Which of 13 crystals that contain titanium has a volume per atom of 14.7 Å³ within 0.3 Å³? To answer this, candidates were calculated one after another using MACE-MPA-0 as implemented in MACE. For all candidates, the mean atomic mass is available beforehand, as listed below.

```
candidate    structure  mean atomic mass (u)
Ti2Sb           I4/mmm                    72
YTiAl2O6         I-42m                    29
LaTiTaO6          P312                    52
Ti4C3              R3m                    33
TiMnCo2        Heusler                    55
Ti2TaSi4Ge2       C222                    59
TiAl              R-3m                    37
Ti3Al2Mo3C4       P3m1                    44
HfTiZnPd        P4/mmm                   100
BaSrTi2O6         Pmm2                    42
TiNbN2            R-3m                    42
HfTiNbVO8         Pmmm                    42
Ti2NiWSi4           Pm                    56
```

For crystals that contain titanium, earlier calculations indicate that the volume per atom is mostly larger where the mean atomic mass is higher. This relation informed the order in which candidates were examined.

1. For BaSrTi2O6, taken first, the result is 12.9 Å³.
2. The result is under the target, so we moved to Ti2NiWSi4, a crystal with a higher mean atomic mass (56 u). Its value is 13.8 Å³.
3. A linear estimate from the two most recent results places the target near a mean atomic mass of 70 u. The nearest remaining candidate is Ti2Sb, with 72 u, which yields 18.6 Å³.
4. From the last two results, a linear estimate gives a mean atomic mass of approximately 59 u. Among the candidates not yet calculated, Ti2TaSi4Ge2 (59 u) is nearest, and its value is 14.7 Å³.

Its value matches the target of 14.7 Å³ within the tolerance, so this is the crystal being looked for.